## Lattice parameter a of CuO (rock salt) as a function of pressure

Task: find the pressure at which CuO (rock salt) has a lattice parameter a of 4.13 Å, give or take 0.01 Å. Each run uses PBEsol in the unnamed plane-wave code. We can only run the calculations at 0, 4, 8, 12 and 16 GPa.

We start at 0 GPa. The result is 4.17 Å. The result so far is too high. Physics gives a guide here: pressure usually shortens the lattice parameters. Following it, we choose 4 GPa and obtain 4.15 Å. On a straight line through the last two results, the target lies at about 8.0 GPa. At 8 GPa, the nearest available setting, we get 4.13 Å. The target is met, so the search finishes.